## Finding the biaxial strain in the (110) plane that gives AlAs (zinc blende) a chosen density

For AlAs (zinc blende), we look for the biaxial strain in the (110) plane that gives a density of 3.765 g/cm³, to within 0.010 g/cm³. Each run is an r2SCAN calculation in GPAW. The choice is restricted to -4.5, -3, -1.5 and 0 %, since these are the only settings at which a run can be made.

We begin at 0 % and obtain 3.688 g/cm³. So far the value is too low. Physics gives a clear hint here: stretching a crystal usually lowers its density. Following that hint, we move to −1.5 % and obtain 3.765 g/cm³. This is within the tolerance, and the search ends here after two runs.